# Which of the crystals with the Heusler structure has the wanted density

Our goal is a crystal with a density of 10.60 g/cm³, allowing 0.30 g/cm³ either way. There are 15 crystals with the Heusler structure to choose from, and each calculation, done with SCAN in VASP 6.6.1, covers one of them.

The candidates and their known mean atomic mass are as follows.

| candidate | mean atomic mass (u) |
|---|---|
| Al2CoNi | 42.90 |
| LiCd2Pt | 106.71 |
| AlGaCo2 | 53.64 |
| TiRe2Mo | 129.06 |
| Li2MgTl | 60.64 |
| RbLi2Sb | 55.28 |
| ZrGaNi2 | 69.58 |
| AlFe2Si | 41.69 |
| InNi2Sb | 88.49 |
| Ni2AgSn | 85.99 |
| LiAl2Ni | 29.90 |
| Li2CuSb | 49.80 |
| MnFe2Si | 48.68 |
| LiNi2Sn | 60.76 |
| Li2AgSb | 60.88 |

This trend holds for crystals with the Heusler structure in earlier results: a higher mean atomic mass mostly comes with a higher density. It helps us decide which candidate to try.

As a first try we take Li2MgTl. The calculated density is 5.61 g/cm³.

This is too low, so a crystal with a higher mean atomic mass is chosen next: LiCd2Pt, with a mean atomic mass of 106.71 u. It gives 10.57 g/cm³.

That matches the target of 10.60 g/cm³, so the search ends with this crystal.